Maximum zone-centre phonon frequency without LO shift of ScBO3 (R-3c) as a function of pressure

At which pressure does ScBO3 (R-3c) attain a maximum zone-centre phonon frequency without LO shift of 1235.16 cm⁻¹, within a tolerance of 1.00 cm⁻¹? Calculations with PBEsol in VASP are used to answer this. Calculations are available only at the following settings: 0, 1.5, 3 and 4.5 GPa.

The first run, at 0 GPa, gives 1215.54 cm⁻¹. With the first run placed at the limit of the range and its value below the target, the choice of direction is fixed. The workflow proceeds to 1.5 GPa, for which the result is 1222.37 cm⁻¹. A straight line through the last two runs reaches the target at about 4.3 GPa. The nearest available setting is 4.5 GPa, which gives 1235.67 cm⁻¹. This result is within the tolerance, and the search ends after three runs.